We look among 13 crystals of space group P3m1 that contain sulfur for one with a lattice parameter a of 4.175 Å, within 0.020 Å. Each candidate is calculated separately with WC in GPAW. The table lists the mean atomic mass of the candidates, which is known in advance.

| candidate | mean atomic mass (u) |
|---|---|
| ZnBeS2 | 35 |
| Zn2Hg2SeS3 | 88 |
| CdHg3S4 | 105 |
| CaBeSeS | 40 |
| Cd6SeS5 | 76 |
| Hg2TeS | 140 |
| Be3CdS4 | 33 |
| Zn3Cd3Se2S4 | 68 |
| Mg3Zn3Se2S4 | 46 |
| BeCdSeS | 58 |
| CdZnS2 | 60 |
| Be3HgSe2S2 | 56 |
| AgGaS2 | 60 |

Earlier results for crystals of space group P3m1 that contain sulfur show that those with a higher mean atomic mass mostly have a larger lattice parameter a. We use this to decide which candidate to try next.

Starting with Mg3Zn3Se2S4, we find a lattice parameter a of 3.962 Å. With the value too low, the next choice is Cd6SeS5, which has a higher mean atomic mass of 76 u and gives 4.146 Å. Drawing a straight line through the last two results, we expect the target at a mean atomic mass of roughly 81 u. We take Zn2Hg2SeS3 (88 u) and obtain 3.987 Å. Here the trend breaks down: Zn2Hg2SeS3 ends up further from the target. We keep in mind that the mean atomic mass is only a rough guide and continue. With the value too low, the next choice is CdHg3S4, which has a higher mean atomic mass of 105 u and gives 4.162 Å. This is the crystal that meets the target of 4.175 Å, so the search is complete.